At which strain along [001] under uniaxial stress does the uniaxial stress of WO3 (ReO3 type) reach 9.90 GPa, within 1.00 GPa? Calculations with LDA in GPAW should answer this. Only a fixed set of settings can be run here: -1.6, -0.8, +0.8 and +1.6 %.

A first run at -1.6 % comes out at -11.62 GPa. So far the result is too low. We know that more stretching needs more tensile stress. That points to -0.8 %, which gives -5.58 GPa. The last two runs, joined by a straight line, point to about +1.25 %. So the next run is at +1.6 %, the nearest setting available, and it gives 9.91 GPa. Close enough to the target of 9.90 GPa. The search ends after three runs.